This part records a search among 12 crystals of space group P6_3mc that contain oxygen for a longitudinal speed of sound of 4.956 km/s, within 0.100 km/s. Each candidate was calculated on its own with PBEsol in the unnamed plane-wave code. For all candidates the mean atomic mass was known beforehand, as listed here.

| candidate | mean atomic mass (u) |
|---|---|
| YScCO | 40 |
| Zn2CdO3 | 49 |
| ZrTiO4 | 34 |
| CaAlAsO | 39 |
| CaHgSO | 72 |
| CaGaAsO | 50 |
| YAlCO | 36 |
| CaInAsO | 61 |
| MgZn2O3 | 34 |
| YInCO | 58 |
| Mg2Pd3O8 | 38 |
| YGaCO | 47 |

For crystals of space group P6_3mc that contain oxygen, the earlier data suggest a pattern: the mean atomic mass and the longitudinal speed of sound mostly move in opposite directions. So when I needed a lower longitudinal speed of sound, I looked at candidates with a higher mean atomic mass.

I calculated ZrTiO4 first. The result was 7.234 km/s. The result was above the target, so the next run was YInCO, with its higher mean atomic mass of 58 u. It gave 6.067 km/s. Since the result was too high, the next candidate needed a higher mean atomic mass. I chose CaHgSO, with 72 u, and got 3.954 km/s. A straight line through the last two results puts the target at a mean atomic mass of about 65 u. Of the candidates left, CaInAsO comes nearest with 61 u, and it gave 4.523 km/s. The search ended with no crystal found. From the rule I followed and the values collected so far, I expected the mean atomic mass of the wanted crystal to fall between 58 u and 61 u. No candidate left untried has a mean atomic mass in that interval. Of the crystals I did compute, CaInAsO came closest, with 4.523 km/s.